The question for GaIn3TeSe3 (P3m1) is at which strain along [11-20] under uniaxial stress its band gap reaches 1.569 eV, within 0.010 eV. We are answering it with PBE0 calculations in VASP. Before these calculations, we relaxed all structures with PBE+D3(BJ). Only -1, 0, +1 and +2 % are open to us as settings for the runs.

The first run, at 0 %, gives 1.647 eV. Too high so far. To see which way the value moves, we ran a second point at +2 % and got 1.494 eV.

From the last two points, a straight line hits the target at roughly +1.0 %. The closest setting on offer is +1 %, with a result of 1.572 eV. That is within the tolerance, so the search ends here after three runs.